We look for the pressure at which MnZnAlCu (P4mm) has a lattice parameter a of 2.67 Å, within 0.01 Å. All runs use MACE-MPA-0 in MACE 0.3.16. Only the settings 0, 4, 8 and 12 GPa are available for runs.

Run 1 at 0 GPa gives 2.74 Å. So far the result is too high, and pressure usually shortens the lattice parameters. The search therefore moves to 4 GPa, giving 2.71 Å. A straight line through the last two results meets the target at about 9.3 GPa, so we run at the nearest available setting, 8 GPa, and get 2.69 Å. A straight line through the last two runs reaches the target at about 12.0 GPa. The nearest available setting, 12 GPa, gives 2.67 Å. The result meets the target of 2.67 Å within tolerance, and the search is complete.